### Search among crystals of two elements for a set volume per atom

Which of 16 crystals of two elements has a volume per atom of 23.584 Å³, to within 0.800 Å³? Each candidate is calculated in turn with LDA in CP2K. Each candidate's mean atomic mass is available beforehand and is given in the table.

| candidate | structure | mean atomic mass (u) |
|---|---|---|
| CuSe | P6_3/mmc | 71 |
| SbI3 | R-3 | 126 |
| AlCd | CsCl type | 70 |
| Si5C | P3m1 | 25 |
| AgF2 | Pbca | 49 |
| TiSi2 | Cmcm | 35 |
| CoSi | CsCl type | 44 |
| AlAg | P-6m2 | 67 |
| MnP | Pnma | 43 |
| Si3Ge | Pmn2_1 | 39 |
| Ge5Sn3 | P-43m | 90 |
| Si3Sn | P-4m2 | 51 |
| Ge3Sn | P-4m2 | 84 |
| ScTe | rock salt | 86 |
| La2Se3 | R-3m | 103 |
| MgTe2 | P6_3/mmc | 93 |

Among crystals of two elements, a higher mean atomic mass has mostly gone with a larger volume per atom in earlier results. The search uses this to pick the next candidate.

1. The first candidate is AgF2, with a volume per atom of 13.008 Å³.
2. The result falls short of the target, so a crystal with a higher mean atomic mass is needed. ScTe, with 86 u, gives 23.828 Å³.

With this result the crystal sought has been found, and the search ends.